### Choice of share of S replaced by Te for a target volume per atom in Mg2HgSeS2 (P3m1)

I ask at which share of S replaced by Te the volume per atom of Mg2HgSeS2 (P3m1) reaches 29.67 Å³, within 0.40 Å³, and answer it with MACE-MPA-0 calculations in MACE 0.3.16. Only the settings 0, 12.5, 50, 87.5 and 100 % are open to calculation.

At 100 % the result is 33.47 Å³. The first run used a setting at one end of the available range, and its result was too high. Only the settings on one side of it are left, so I run 87.5 % next. It gives 32.44 Å³. On a straight line through the last two runs the target lies at about 54 %, so I go to 50 %, the nearest setting on offer. It gives 29.53 Å³. This is within the tolerance, so I stop here.

For reference, here are all the runs described so far, in the order they were made.

```
share replaced (%),volume per atom (Å³)
100,33.47
87.5,32.44
50,29.53
```